Computational search for a given bulk modulus in crystals of space group I4/mcm

Among 11 crystals of space group I4/mcm, one with a bulk modulus of 186 GPa, within 6 GPa, is sought. The bulk modulus is calculated for one candidate at a time at the PBE level with the unnamed plane-wave code.

The following table lists the candidates together with their volume per atom, taken from earlier calculations.

```
candidate  volume per atom (Å³)
Na2Zn                     27.41
InRuSn4                   23.97
Al2Pt                     16.44
SrTiO3                    12.18
PtPb2                     24.54
KBa4P3O                   29.96
In2Pt                     21.15
KBa4Bi3O                  38.96
MnSi2                     12.54
KBa4Sb3O                  37.10
Tl2Pt                     23.39
```

Candidates are selected on the basis that, for crystals of space group I4/mcm, earlier results mostly link a larger volume per atom with a lower bulk modulus.

1. Tl2Pt is calculated first and gives 64 GPa.
2. As the result is too low, MnSi2 is calculated next, its volume per atom of 12.54 Å³ being smaller. It yields 183 GPa.

The target of 186 GPa is thus met by this crystal, and no further candidates were examined.